Search for a given mean nearest-neighbour distance among crystals of space group Pmma

Calculations with PBEsol in GPAW, done one candidate at a time, are used to find which of 11 crystals of space group Pmma has a mean nearest-neighbour distance of 2.348 Å within 0.040 Å.

Each candidate's mean atomic mass, known beforehand, is given in the following table.

```
candidate  mean atomic mass (u)
SnC                       65.36
Si5Ge                     35.51
SiC                       20.05
WMo3                     117.92
MgCd                      68.36
CoNiAs2                   66.87
SiSn                      73.40
KNaLi2Te2                 55.19
Y2MgAlIr2                102.26
GeC                       42.32
FeNi                      57.27
```

Earlier results for crystals of space group Pmma show that those with a higher mean atomic mass mostly have a larger mean nearest-neighbour distance. This guides the choice among the candidates.

A first calculation, for KNaLi2Te2, yields 2.983 Å.

With the result too high, SiC is chosen for its lower mean atomic mass of 20.05 u. It returns 1.831 Å.

On a straight line through the previous two results, the target falls at a mean atomic mass of about 35.82 u. Next is Si5Ge (35.51 u), giving 2.361 Å.

Here the crystal that was looked for is found, and no further candidates are needed.